We look among 9 crystals of space group Pnnm for one whose maximum zone-centre phonon frequency without LO shift equals 298.0 cm⁻¹ to within 9.0 cm⁻¹. Each candidate in turn receives a PET-OMAD-S calculation in UPET. Previous calculations provide the bulk modulus of all candidates, and the following table summarizes them.

| candidate | bulk modulus (GPa) |
|---|---|
| RuSe2 | 133.73 |
| FeTe2 | 102.89 |
| FeS2 | 163.18 |
| CaBr2 | 20.33 |
| CdCl2 | 35.02 |
| FeP2 | 183.45 |
| MgCl2 | 32.51 |
| OsAs2 | 160.58 |
| OsS2 | 169.71 |

Within crystals of space group Pnnm, a crystal with a higher bulk modulus mostly also has a higher maximum zone-centre phonon frequency without LO shift, according to earlier results. The choice of the next candidate rests on this. For OsS2, our first candidate, the calculation yields 499.8 cm⁻¹. This result is too high, so we turn to a crystal with a lower bulk modulus: CdCl2, whose bulk modulus is 35.02 GPa. It gives 272.6 cm⁻¹. We are below the target and move to RuSe2, whose bulk modulus of 133.73 GPa is higher. This gives 275.4 cm⁻¹. Too low a value calls for a higher bulk modulus. With 160.58 GPa, OsAs2 fits, and its calculation yields 312.7 cm⁻¹. This search does not reach its target of 298.0 cm⁻¹. After four runs, the results and the guiding rule confine the bulk modulus of the wanted crystal to values between 133.73 GPa and 160.58 GPa, a range that no untried candidate occupies. The value nearest to it is 312.7 cm⁻¹, obtained for OsAs2.